For CoNiSi4 (P4/mmm), the task is to locate the share of Si replaced by Ge that gives a distance to the site's neighbours of 2.5229 Å, with a tolerance of 0.0020 Å. The runs are done with PBEsol in VASP. It is worth keeping in mind that the runs are limited to a fixed set of settings, namely 0, 6.25, 12.5 and 25 %.

The first run, at 12.5 %, gives 2.5578 Å. This value lies above the target. One run alone does not tell us in which direction to go, so we try 6.25 % next and obtain 2.5568 Å. We continue in the same direction to 0 %, since the last step did not go far enough, and obtain 2.5242 Å. This result is close enough to the target of 2.5229 Å, and the search stops after three runs.